**Finding the biaxial strain in the (001) plane at which Ni3Cu3Sn2 (Pmm2) reaches a given strain normal to the plane**

Problem: find the biaxial strain in the (001) plane for which the strain normal to the plane of Ni3Cu3Sn2 (Pmm2) equals 0.70 % within a tolerance of 0.10 %. Calculations use PBE in VASP. Consider only -1, -0.5, +0.5 and +1 %, since runs at any other setting are not possible here.

We begin at +0.5 % and obtain -0.62 %. The value so far is too low. Since a crystal that is stretched in a plane usually gets thinner across it, the next setting is -0.5 %. It gives 0.65 %. This meets the target of 0.70 % within the tolerance. The search ends after two runs.